## Finding a wanted elastic constant C13 among crystals of space group P3m1 that contain lead

In this section I look among 11 crystals of space group P3m1 that contain lead for one whose elastic constant C13 is 22.0 GPa, to within 1.0 GPa. Each candidate was calculated in turn with PET-OMat-S, using UPET 0.3.1. I begin with the volume per atom of the candidates, known from earlier calculations and given in the table below.

| candidate | volume per atom (Å³) |
|---|---|
| MnFePb4Te2Se4 | 27.53 |
| Ge4SnPb | 29.18 |
| SiGeSn2Pb2 | 33.72 |
| SnPbSbN | 24.40 |
| Ge2PbC3 | 14.34 |
| MgPb2Se2S | 25.83 |
| Si2Ge3Pb | 25.32 |
| Si4Ge5Pb2C | 22.83 |
| Cd2PbTe3 | 40.13 |
| TaSnPbC | 21.59 |
| MoSnPbC | 21.61 |

Among crystals of space group P3m1 that contain lead, a larger volume per atom has mostly gone together with a lower elastic constant C13 in earlier results, and I let this guide my choice.

For Si4Ge5Pb2C, the first candidate, I obtain 55.1 GPa.

As the value is too high, I went on to Cd2PbTe3, whose volume per atom of 40.13 Å³ is larger. The calculation gives 21.0 GPa.

This is the crystal I was looking for, so the search ends here, after two runs.